Target: a formation energy of -0.39 eV/atom, within 0.03 eV/atom. Candidates: 10 crystals that contain aluminium. Method: PET-OMat-S in UPET, one crystal per run.

The mean nearest-neighbour distances of the candidates, known from earlier calculations, are as follows:

| candidate | structure | mean nearest-neighbour distance (Å) |
|---|---|---|
| Al4AgPd | P4/mmm | 2.592 |
| Sc2Al3InN6 | Cm | 2.080 |
| HfAl | Cmcm | 2.761 |
| Al4AsP2N | R3m | 2.221 |
| TiTaAl2 | Pmmm | 2.824 |
| TiAl2Ni | Pmc2_1 | 2.649 |
| Al3CoPtIr | P4mm | 2.561 |
| YAl2Ga4AsN8 | I-4m2 | 1.969 |
| Al4GaSb5 | R3m | 2.695 |
| AlAgTe2 | P-3m1 | 2.898 |

In earlier results for crystals that contain aluminium, candidates with a larger mean nearest-neighbour distance mostly showed a higher formation energy. That trend guides the selection here.

We start with Al4AsP2N. It gives -0.53 eV/atom. The result falls short, so we pick Al3CoPtIr, with a larger mean nearest-neighbour distance of 2.561 Å. Its result is -0.82 eV/atom. The rule of thumb failed for Al3CoPtIr, whose result moved away from the target. Mean nearest-neighbour distance is only part of the picture, and the search goes on. Since the value is too low, the next choice is AlAgTe2, whose mean nearest-neighbour distance of 2.898 Å is larger. It yields -0.20 eV/atom. A straight line through the last two results suggests a mean nearest-neighbour distance near 2.795 Å. TiTaAl2, at 2.824 Å, is the nearest remaining candidate and yields -0.32 eV/atom. The last two results, joined by a straight line, indicate a mean nearest-neighbour distance of about 2.781 Å. The next candidate is therefore HfAl, whose mean nearest-neighbour distance of 2.761 Å is closest, and the calculation gives -0.39 eV/atom. That result is within the tolerance, so this crystal is the one sought.